Consider 15 crystals of three elements. Using revPBE in GPAW, we calculate the effective electron mass candidate by candidate until one reaches 0.320 mₑ within 0.040 mₑ. We start from structures that had already been relaxed with PBEsol. We start from what earlier calculations have already established, namely the band gap of each candidate, given in the table that follows.

```
candidate,structure,band gap (eV)
AlGa2As3,Imm2,1.074
TiSiO4,F-43m,3.990
Mg3Hf2O7,Cmc2_1,4.719
Al3AsP2,P3m1,1.406
SnSiO4,F-43m,2.974
Li2TeO4,Cmcm,2.199
Zr3Si3N8,C2,1.611
AlPO4,I-4,5.998
ZrSO,P2_13,2.497
PbClF,P4/nmm,3.543
SiSn3O8,R-3,1.406
CsSbF6,R-3,5.424
AlBiO3,R3m,2.629
ZnHg2Te3,C2,0.411
LaYO3,P3m1,4.165
```

Earlier results for crystals of three elements show that those with a larger band gap mostly have a larger effective electron mass, and we use this to guide the choice among the candidates.

We start with AlGa2As3, for which the calculation gives 0.066 mₑ.

This is too low, so we turn to a crystal with a larger band gap: Zr3Si3N8, whose band gap is 1.611 eV. It gives 0.671 mₑ.

The value lies above the target, so the next candidate should have a smaller band gap. We take Al3AsP2, with 1.406 eV, and obtain 0.323 mₑ.

This is the crystal we were looking for, and it took three runs to find it.